The question is which of 12 crystals that contain magnesium has a band gap of 2.957 eV, within 0.100 eV. We calculate the band gap one candidate at a time, with G0W0@PBE in ABINIT 10.8.3. The geometry of each crystal comes from an earlier relaxation with PBE. The mean atomic mass is already known for each candidate, as listed below.

| candidate | structure | mean atomic mass (u) |
|---|---|---|
| Mg2SeS | P3m1 | 39.9 |
| Mg3Te2Se | P3m1 | 67.8 |
| MgZnS2 | P-4m2 | 38.5 |
| MgSnO3 | cubic perovskite | 38.2 |
| CaMg2Bi2 | P-3m1 | 101.3 |
| MgZnO2 | P-4m2 | 30.4 |
| MgTiO3 | P4mm | 24.0 |
| MgSiN2 | P3m1 | 20.1 |
| K2Mg2BiSb | P4mm | 76.3 |
| Mg2ZnO3 | P-3m1 | 27.0 |
| MgO | P6_3/mmc | 20.2 |
| MgTiO3 | cubic perovskite | 24.0 |

We are guided by earlier results for crystals that contain magnesium, in which those with a higher mean atomic mass mostly show a smaller band gap.

For MgTiO3 (P4mm), the first candidate, the band gap is 4.579 eV. Too high. The next candidate, Mg3Te2Se, has a higher mean atomic mass of 67.8 u and gives 3.007 eV. That matches the target of 2.957 eV, so this crystal is the one sought.